## Screening crystals of space group C2/m for a wanted minimum direct gap

The task is to pick, from 11 crystals of space group C2/m, a crystal whose minimum direct gap is 1.900 eV, within 0.080 eV. The minimum direct gap is computed with r2SCAN in VASP, one candidate after another. From earlier calculations, the volume per atom of each candidate is already known:

| candidate | volume per atom (Å³) |
|---|---|
| HfPtSn2Se8 | 26.046 |
| TiSi3O8 | 8.431 |
| Ge3SnO8 | 10.006 |
| Ba2LaNbO6 | 16.160 |
| YScIn2N4 | 12.862 |
| LiPSe2 | 21.687 |
| ZrPtSn2Se8 | 26.215 |
| Sc5InN6 | 11.679 |
| TiPtSn2Se8 | 25.362 |
| Pb4Te3S | 32.635 |
| Cd4PbS5 | 21.483 |

For crystals of space group C2/m, earlier results show that those with a larger volume per atom mostly have a smaller minimum direct gap. That helps decide which candidate to try next.

1. Starting with HfPtSn2Se8, the calculated minimum direct gap is 0.478 eV.
2. That is too low, so the next candidate should have a smaller volume per atom: Ba2LaNbO6, with 16.160 Å³. It gives 3.699 eV.
3. The linear estimate from the last two results is a volume per atom of roughly 21.682 Å³. LiPSe2, with 21.687 Å³, is the closest of those left, and its result is 0.246 eV.
4. Drawing a straight line through the last two points, the target corresponds to a volume per atom near 19.040 Å³. The nearest remaining crystal is Cd4PbS5 (21.483 Å³), which gives 1.935 eV.

With this result the crystal counts as a match for 1.900 eV, and no further candidates need to be checked.